# Screening of crystals that contain barium for a target volume per atom

Target: a volume per atom of 22.8 Å³ within 1.0 Å³, among 9 crystals that contain barium. Each candidate was calculated individually with PBE using VASP 6.6.1.

The mean atomic mass of each candidate, known beforehand, is listed below.

```
candidate   structure  mean atomic mass (u)
BaC3           P6/mmm                    43
BaTa2        fluorite                   166
Ba3Si      Cu3Au type                   110
BaTe        NiAs type                   132
BaNa3        P6_3/mcm                    52
Ba4Er           Fd-3m                   143
BaAlH6             P1                    21
BaCd3Se4       I4/mmm                    99
Ba2TiO4         F-43m                    55
```

Earlier results for crystals that contain barium show that those with a higher mean atomic mass mostly have a larger volume per atom. This trend guided the choice of candidates.

Starting with Ba4Er, the volume per atom comes out as 60.0 Å³. The value lies above the target. BaAlH6, whose mean atomic mass is lower at 21 u, was calculated next and gives 14.8 Å³. The linear estimate from the last two results is a mean atomic mass of about 43 u. The closest remaining candidate is BaC3, with 43 u, and it yields 12.5 Å³. BaC3 moved the result away from the target. The mean atomic mass thus does not fully govern the outcome, and the search was continued. To raise the result, a candidate with a higher mean atomic mass was selected: Ba2TiO4, with 55 u. It gives 22.2 Å³. The result matches the target of 22.8 Å³ within the tolerance, so this is the crystal sought.